At which share of Cd replaced by Zn does the mean nearest-neighbour distance of Cd2TeSe (P-4m2) reach 2.7445 Å, within 0.0100 Å? Calculations with PBE in VASP 6.6.1 answer this. Calculations are available only at 0, 25, 50, 75 and 100 %.

A first run at 100 % yields 2.5529 Å. Since the first run, at an extreme setting, came out too low, only the settings on one side remain. Setting 75 % follows and gives 2.5762 Å. Right direction, too short a step. The next run, further on at 50 %, gives 2.6121 Å. The change went the right way but not far enough. At 25 %, further on, the result is 2.6306 Å. Moving further in the same direction, a run at 0 % gives 2.7464 Å. This meets the target within the tolerance, and no further runs are needed. Interpolation between the runs puts exactly 2.7445 Å at about 0.4 %.

Below, the same runs appear in the order in which they were carried out.

| share replaced (%) | mean nearest-neighbour distance (Å) |
|---|---|
| 100 | 2.5529 |
| 75 | 2.5762 |
| 50 | 2.6121 |
| 25 | 2.6306 |
| 0 | 2.7464 |